# Finding the right biaxial strain in the (100) plane for a chosen mean nearest-neighbour distance in BaSrBi (Imm2)

The task is to find the biaxial strain in the (100) plane at which BaSrBi (Imm2) has a mean nearest-neighbour distance of 3.461 Å, within 0.005 Å, using AM05 calculations in SIESTA. Runs are possible at -3.6, -2.4, -1.2 and 0 %, and at no other settings.

Starting at -2.4 %, the calculation gives 3.426 Å. It is well established that stretching a crystal usually moves its atoms apart. Given that the current value is too low, 0 % is the natural next choice, and it yields 3.499 Å. Drawing a straight line through the last two results points to roughly -1.2 %. The closest setting on offer, -1.2 %, yields 3.462 Å. That meets the target within the tolerance, so no further runs are needed.